Our target is a longitudinal speed of sound of 6.531 km/s for ZrHfCo4Si4 (Cmmm), with a tolerance of 0.030 km/s. The setting we vary is the share of Co replaced by Ni, and each run uses MACE-MPA-0 in MACE 0.3.16. Runs are limited to 0, 25, 50, 75 and 100 %, and no other setting can be chosen.

We start at 100 % and obtain 5.961 km/s. The first run used the setting at one end of the available range, and its result was too low. That leaves only the settings on one side, so the workflow moves on to 50 %, which gives 6.250 km/s.

The linear estimate from the last two runs is about 1 %, so the next run is at 0 %, the nearest available setting. It gives 6.534 km/s. The result is within the tolerance, which ends the search.

The runs from this workflow are gathered in the table below, in the order of execution.

| share replaced (%) | longitudinal speed of sound (km/s) |
|---|---|
| 100 | 5.961 |
| 50 | 6.250 |
| 0 | 6.534 |